We want to find the biaxial strain in the (001) plane at which GaIn4AsP4 (Cm) has an in-plane stress of 2.02 GPa, to within 0.20 GPa, using PBEsol in VASP. Only the settings -2, -1, +1 and +2 % are available for runs, so the search is limited to these.

Starting from +1 %, the result is 0.97 GPa. Our current value is too low. Physics points the way here: more stretching needs more tensile stress. Following that, we moved to +2 % and obtained 1.89 GPa. This meets the tolerance, and the search is finished.